### Screening crystals of two elements for a wanted density

Target: a density of 3.860 g/cm³, within 0.200 g/cm³, for one of 11 crystals of two elements. Calculations are done one at a time with PBE+D3 in VASP. The mean atomic mass, already known, is listed for each candidate:

```json
[
  {"candidate": "TaS2 (CdI2 type)", "mean atomic mass (u)": 82},
  {"candidate": "HgTe (zinc blende)", "mean atomic mass (u)": 164},
  {"candidate": "TaS2 (P6_3/mmc)", "mean atomic mass (u)": 82},
  {"candidate": "MgO2 (Pa-3)", "mean atomic mass (u)": 19},
  {"candidate": "LaRu2 (cubic Laves)", "mean atomic mass (u)": 114},
  {"candidate": "TaSe2 (CdI2 type)", "mean atomic mass (u)": 113},
  {"candidate": "RbCl (CsCl type)", "mean atomic mass (u)": 60},
  {"candidate": "GaAs (Amm2)", "mean atomic mass (u)": 72},
  {"candidate": "Nb2O5 (C2)", "mean atomic mass (u)": 38},
  {"candidate": "MoSe2 (P6_3/mmc)", "mean atomic mass (u)": 85},
  {"candidate": "Li2Se (antifluorite)", "mean atomic mass (u)": 31}
]
```

Choice of candidate uses a trend from earlier results: among crystals of two elements, those with a higher mean atomic mass mostly have a higher density.

Beginning with Li2Se gives 3.034 g/cm³.

The result is below target. Next comes RbCl, whose mean atomic mass is higher at 60 u, and it gives 3.152 g/cm³.

To bring the value up, TaS2 (CdI2 type) is chosen (mean atomic mass 82 u, higher). Result: 7.043 g/cm³.

Linear estimate: target at a mean atomic mass near 64 u. Of the remaining candidates, GaAs at 72 u comes closest. Result: 3.791 g/cm³.

It meets the target of 3.860 g/cm³. This is the crystal sought.